**Volume per atom of VCuSeS (Pmm2) as a function of biaxial strain in the (001) plane, and where it meets the target**

The task was to find, by calculation with PBEsol in GPAW, the biaxial strain in the (001) plane at which VCuSeS (Pmm2) has a volume per atom of 19.488 Å³ within 0.009 Å³. Keep in mind that we can run it at -1, -0.5, 0, +0.5 and +1 %, and at no other setting.

The first run was at 0 %, with a result of 19.541 Å³. The value so far is too high. Since stretching a crystal usually gives it more volume, the next setting belongs on the side that corrects this, so I tried -1 %, which gives 19.444 Å³. Drawing a straight line through the last two results puts the target at roughly -0.55 %. The closest setting I could use was -0.5 %, and it gave 19.493 Å³. That meets the target within the tolerance, so there was no need to go further. In all, the search used three runs.